The task is to find the biaxial strain in the (10-10) plane at which the density of CuAgAu3Sn3 (P3m1) reaches 10.88 g/cm³, within 0.01 g/cm³. We answer this with r2SCAN calculations in VASP 6.6.1. The available settings are -3, -1.5, 0, +1.5 and +3 %. Calculations at any other setting cannot be requested.

We start at −3 % and obtain 11.08 g/cm³. The current value is too high. Since stretching a crystal usually lowers its density, the next setting has to lie on the side that corrects this, which is 0 %. It gives 10.95 g/cm³. From a straight line through the last two points, the target should lie near +1.6 %. The nearest setting we can use is +1.5 %, and it gives 10.88 g/cm³. With that, the target is reached within the tolerance and the workflow stops.